Using Quantum ESPRESSO with PBEsol, we calculate the mean nearest-neighbour distance of 9 crystals of space group Imm2 that contain titanium one at a time, until one reaches 3.024 Å within 0.030 Å.

Each candidate's mean atomic mass is known beforehand and given below.

| candidate | mean atomic mass (u) |
|---|---|
| Ti2VMoN2 | 45 |
| Cs2TiBr2Cl4 | 68 |
| Hf3Ti | 146 |
| BaSrTi2O6 | 42 |
| HfTiWN3 | 75 |
| HfTi3 | 81 |
| HfTi7N4 | 47 |
| TiMoN2 | 43 |
| HfTi3NbN5 | 49 |

For crystals of space group Imm2 that contain titanium, earlier results mostly pair a higher mean atomic mass with a larger mean nearest-neighbour distance. Candidates are picked with this in mind.

1. We start with TiMoN2, which gives 2.137 Å.
2. The value lies below the target. Next is HfTi3, whose mean atomic mass of 81 u is higher, and it gives 2.885 Å.
3. Below target, so we choose a higher mean atomic mass. Hf3Ti (146 u) gives 3.012 Å.

Here the search ends, since this is the crystal that was looked for.